The aim is to find the biaxial strain in the (010) plane at which Sn4Se5S3 (Cm) has a volume per atom of 24.476 Å³, to within 0.080 Å³. Runs are made with PBEsol in VASP. The available settings are -2, -1, 0, +1 and +2 %. Runs at other values are not possible.

Run 1 is at 0 %. It gives 25.209 Å³.

Current value: too high. Because stretching a crystal usually gives it more volume, the search moves toward -2 %. Result: 24.488 Å³.

The result falls within the tolerance. No further runs are needed.